Target: a density of 8.579 g/cm³ for V2FeRu (P4/mmm), to within 0.010 g/cm³. Variable: biaxial strain in the (100) plane. Calculations: PBEsol, VASP 6.6.1. Calculations are available only at -1.6, -0.8, 0, +0.8 and +1.6 %.

An initial calculation at -1.6 % gives 8.827 g/cm³. The result is too high. The next setting, -0.8 %, was taken on the side indicated by the fact that stretching a crystal usually lowers its density. It gave 8.769 g/cm³.

The straight line through the previous two results meets the target at roughly +1.82 %, so the next run is at +1.6 %, the closest setting available. It gives 8.576 g/cm³. This satisfies the tolerance for the target value 8.579 g/cm³, and the search ends after three runs.

Runs are tabulated below in the sequence in which they were performed.

| strain (%) | density (g/cm³) |
|---|---|
| -1.6 | 8.827 |
| -0.8 | 8.769 |
| 1.6 | 8.576 |